# Biaxial strain in the (10-10) plane as a control on the density of YScGa2O6 (P-3m1)

The task is to find the biaxial strain in the (10-10) plane at which YScGa2O6 (P-3m1) has a density of 5.306 g/cm³, to within 0.020 g/cm³. The calculations use r2SCAN in VASP 6.6.1. The choice of settings is limited to -3, -1.5, 0, +1.5 and +3 %.

Starting at 0 % gives 5.226 g/cm³. The value so far is too low. Since stretching a crystal usually lowers its density, the next run uses -3 %. It gives 5.382 g/cm³.

A straight line through the last two runs reaches the target at about -1.5 %. The nearest available setting is -1.5 %, which gives 5.302 g/cm³. The value is close enough to the target, so the search ends after three runs.

The table gives each of these runs in the order in which they were carried out.

| strain (%) | density (g/cm³) |
|---|---|
| 0 | 5.226 |
| -3 | 5.382 |
| -1.5 | 5.302 |